The aim is to find, among 12 crystals of space group R3, one with a Debye temperature of 503.6 K within 9.0 K. Candidates are calculated one at a time with CHGNet 0.3.0 in the chgnet package. The mean atomic mass is already known for each candidate and is listed below.

| candidate | mean atomic mass (u) |
|---|---|
| Hf2AgSbO6 | 68.26 |
| AgSn2SbO6 | 56.30 |
| InNi2PO6 | 35.92 |
| LaScRuBiO6 | 58.99 |
| Cr3NiO6 | 31.07 |
| HfTiNi2O6 | 43.97 |
| FeRuBi2O6 | 67.09 |
| Mn2InBiO6 | 52.97 |
| ScFeBi2O6 | 61.48 |
| WSn3Pb3O12 | 71.24 |
| Mg2TaMoO6 | 42.15 |
| Li2NbVO6 | 25.37 |

Within crystals of space group R3, earlier data show that crystals with a higher mean atomic mass mostly have a lower Debye temperature. This is used to direct the search.

1. For the first candidate, FeRuBi2O6, the Debye temperature is found to be 228.7 K.
2. The value lies below the target. The next candidate has a lower mean atomic mass: Li2NbVO6, at 25.37 u, which gives 501.6 K.

The crystal therefore meets the requirement, and the search stops after two runs.